### Adjusting biaxial strain in the (100) plane to reach a chosen density in ScAl2Ga2InN6 (Cm)

Goal: a density of 4.795 g/cm³ (tolerance 0.004 g/cm³) for ScAl2Ga2InN6 (Cm), by adjusting the biaxial strain in the (100) plane. Method: MACE-MPA-0 in MACE. Only the settings -0.5, 0, +0.5 and +1 % are open to me for calculations.

The first run, at 0 %, gave 4.851 g/cm³. So far the result is too high. It is known that stretching a crystal usually lowers its density. On that basis I continued with +0.5 %, which gave 4.823 g/cm³.

From a straight line through the last two runs I expected the target near +1.00 %. The run at +1 %, the nearest setting, gave 4.796 g/cm³. The result lies within the tolerance of the target, so no further runs are needed.